Calculations with PBEsol in ABINIT were used to find the biaxial strain in the (11-20) plane that brings the density of GaAlP2 (R3m) to 3.24 g/cm³ within 0.01 g/cm³. The computed settings are restricted to -2.25, -1.5, -0.75 and 0 %.

Starting at -1.5 %, the calculation gives 3.31 g/cm³. It is known that stretching a crystal usually lowers its density. As the value so far is too high, the next run used -0.75 % and yielded 3.28 g/cm³.

A linear estimate based on the last two runs gives about +0.25 %. Of the available settings, 0 % is closest. It yields 3.24 g/cm³. The deviation from the target of 3.24 g/cm³ is within the tolerance, and the search ends after three runs.

All runs are summarized in the table below, in the sequence in which they were carried out.

```
strain (%)  density (g/cm³)
-1.5                   3.31
-0.75                  3.28
0                      3.24
```